Determination of the biaxial strain in the (001) plane that sets the band gap of SiO2 (rutile)

To find the biaxial strain in the (001) plane giving SiO2 (rutile) a band gap of 5.364 eV (tolerance 0.020 eV), a series of PBEsol calculations was run in Quantum ESPRESSO 7.5. Permitted settings for the runs: -0.8, 0, +0.8 and +1.6 %.

Run 1 at +1.6 % gives 5.126 eV.

Starting from an end setting gave a result that is too low. The search therefore proceeds in the one direction left open, to 0 %, where the result is 5.372 eV. The deviation from the target is within the tolerance, which ends the search.